This search covers 9 crystals that contain tantalum. The aim is a density of states near the Fermi level of 0.317 states/eV per atom, within 0.040 states/eV per atom, calculated with AM05 in VASP, one crystal after another.

The mean atomic mass is already known for every candidate:

\begin{tabular}{lrr}
\hline
candidate & structure & mean atomic mass (u) \\
\hline
TiTaNb2 & P4mm & 104 \\
Ta3W5 & Pmmm & 183 \\
Ta3Mn3Sn2 & P-6m2 & 118 \\
TaVC2 & P4/mmm & 64 \\
BaTaO3 & cubic perovskite & 73 \\
HfTa & P4/mmm & 180 \\
TaSi2 & Fddd & 79 \\
Ta2VCN2 & Amm2 & 75 \\
HfTaC2 & P4/mmm & 96 \\
\hline
\end{tabular}

Earlier results for crystals that contain tantalum show that those with a higher mean atomic mass mostly have a higher density of states near the Fermi level. This guides the choice of candidates.

We start with BaTaO3 and get 0.226 states/eV per atom.

Since the value is too low, we try TaSi2, which has a higher mean atomic mass (79 u). Result: 0.310 states/eV per atom.

This crystal fits 0.317 states/eV per atom, so the search closes after two runs.